The question addressed by these MACE-MPA-0 calculations in MACE is at which biaxial strain in the (110) plane the maximum zone-centre phonon frequency without LO shift of MgO (rock salt) equals 354.6 cm⁻¹, within a tolerance of 2.0 cm⁻¹. Only the settings -0.8, 0, +0.8 and +1.6 % were available for the runs.

The search begins at 0 %, with a result of 329.8 cm⁻¹.

The value is below the target. Since one run alone does not indicate the direction, a second calculation follows at +1.6 %, yielding 318.2 cm⁻¹.

The last step took the value further from the target, so −0.8 %, on the other side, is tried next, with a result of 354.0 cm⁻¹.

The value is close enough to the target, and the search ends after three runs.